Search over strain along [0001] under uniaxial stress for the target transverse strain of Ti2GeC (P6_3/mmc)

The goal is the strain along [0001] under uniaxial stress that brings the transverse strain of Ti2GeC (P6_3/mmc) to -0.27 %, with a tolerance of 0.04 %. The runs use RPBE in VASP. Only the settings -1.5, -0.75, +0.75 and +1.5 % are available for runs.

At +0.75 %, the first calculation yields -0.19 %. The value so far is too high. Since a crystal that is stretched in one direction usually shrinks across it, the search moves to +1.5 %, which gives -0.37 %. The search ends without a match. +0.75 % and +1.5 % are adjacent settings whose results enclose the target of -0.27 %, but neither lies within the tolerance. The best result comes from +0.75 %, which gives -0.19 %. Interpolating linearly, the target corresponds to about +1.08 %.